Using CP2K with LDA, a series of runs is made to locate the pressure at which the density of InCuI4 (C2/m) matches 6.427 g/cm³ to within 0.060 g/cm³. Only the settings 0, 2, 4 and 8 GPa are available for these runs.

Run one is made at 0 GPa and gives 5.976 g/cm³. It is known that pressure raises the density. With the present value too low, the search therefore moves to 4 GPa, which returns 6.734 g/cm³. The last two points, joined by a straight line, meet the target at around 2.4 GPa. Taking the nearest available setting, 2 GPa, the result is 6.425 g/cm³. The result is within tolerance, which concludes the search.

The runs described above are listed in the table below in the order in which they were carried out.

| pressure (GPa) | density (g/cm³) |
|---|---|
| 0 | 5.976 |
| 4 | 6.734 |
| 2 | 6.425 |